### Searching crystals of space group P-62m for a target net spin moment per atom

Among 8 crystals of space group P-62m, the search looks for a net spin moment per atom of 1.301 μB, within 0.070 μB. Each candidate receives its own calculation with r2SCAN in VASP 6.6.1. Each candidate already has a calculated mean nearest-neighbour distance from earlier work, listed here:

| candidate | mean nearest-neighbour distance (Å) |
|---|---|
| MnFeBi | 2.7206 |
| Y3VO6 | 2.0551 |
| Y3MnO6 | 2.0541 |
| TiCoGe | 2.4542 |
| MnFeSb | 2.6254 |
| La3VO6 | 2.1371 |
| La3TiO6 | 2.1345 |
| MnRhAs | 2.5332 |

Earlier results for crystals of space group P-62m show that those with a larger mean nearest-neighbour distance mostly have a larger net spin moment per atom. This guides the choice of candidates.

1. The first candidate is MnFeSb. Its net spin moment per atom is 1.909 μB.
2. Too high. A candidate with a smaller mean nearest-neighbour distance follows, namely TiCoGe at 2.4542 Å, and yields 0.179 μB.
3. The last two results, joined by a straight line, point to a mean nearest-neighbour distance of about 2.5652 Å. MnRhAs (2.5332 Å) lies nearest and gives 1.284 μB.

The search ends here, after three runs, with this crystal as the answer.